We search for the biaxial strain in the (0001) plane that brings the mean nearest-neighbour distance of EuGeN2 (P3m1) to 1.9786 Å ± 0.0010 Å, using PBEsol in VASP. Calculations are available only at -2, -1, 0, +1 and +2 %.

The first run, at 0 %, gives 1.9880 Å. The current value is too high. It is known that stretching a crystal usually moves its atoms apart. Accordingly, -1 % comes next and yields 1.9831 Å. A straight line through the two latest results crosses the target at roughly -1.9 %. With -2 % as the nearest available setting, the run gives 1.9782 Å. This meets the target within the tolerance, which ends the search.